# Finding the biaxial strain in the (001) plane that gives GaB2PN2 (I-4m2) the wanted minimum direct gap

Using VASP with HSE03, I searched for the biaxial strain in the (001) plane at which the minimum direct gap of GaB2PN2 (I-4m2) comes to 1.743 eV, within 0.005 eV. All structures come from an earlier relaxation with PBEsol. Calculations were possible at 0, +1.2, +2.4 and +3.6 %, and at no other settings.

Starting point 0 %, result 1.640 eV.

The value from the first run is too low, and that run used the end setting of the range. So the only settings worth trying are on the opposite side. With +1.2 % the result is 1.677 eV.

The last two runs, joined by a straight line, hit the target at roughly +3.3 %. +3.6 % is the nearest setting I can use, and it gives 1.746 eV.

Close enough to the target of 1.743 eV. Done after three runs.